### Search for a target formation energy among crystals that contain germanium

Which of 14 crystals that contain germanium has a formation energy of -0.51 eV/atom, within 0.01 eV/atom? To answer this, the formation energy is computed for each candidate in turn, with rVV10 in the unnamed plane-wave code.

The following table gives the known mean atomic mass of every candidate.

```
candidate       structure  mean atomic mass (u)
GeSnSb4Se8           R-3m                 93.58
VGe2BiS5             P3m1                 62.83
Ba2GeSnF8            P4mm                 51.50
Al2Ge2Se5           P-3m1                 66.01
GaGe2SbTeSe4         P3m1                 86.69
Sc2GaInGe4Te10       P3m1                102.28
Ge7SnS8                Cm                 55.23
GeSnTeSe              R3m                 99.48
In2GeTe2S2            R3m                 88.80
GePb3Se4             C2/m                126.26
Ge4TeSe2S              Cm                 76.02
BaMg2Ge2           I4/mmm                 66.24
GePbSe3              P3m1                103.35
GePb3Se4               Pm                126.26
```

The choice was guided by a trend found in earlier results for crystals that contain germanium: where the mean atomic mass is higher, the formation energy is mostly higher as well.

The first candidate is GePb3Se4 (C2/m), with a calculated formation energy of -0.32 eV/atom.

Since the result is too high, GePbSe3 is chosen next for its lower mean atomic mass of 103.35 u. Its calculated value is -0.21 eV/atom.

For GePbSe3, the value departs from the target against the expected trend. This shows that other factors besides the mean atomic mass play a part. The search continues. Since the result is too high, GeSnSb4Se8 is chosen next for its lower mean atomic mass of 93.58 u. Its calculated value is -0.29 eV/atom.

A linear estimate from the last two results places the target near a mean atomic mass of 66.71 u. The closest remaining candidate is BaMg2Ge2 (66.24 u), which gives -0.48 eV/atom.

A straight line through the last two results puts the target at a mean atomic mass of about 61.92 u. Of the remaining candidates, VGe2BiS5 comes nearest, with 62.83 u, and gives -0.51 eV/atom.

As the result lies within the tolerance, the search ended with this crystal.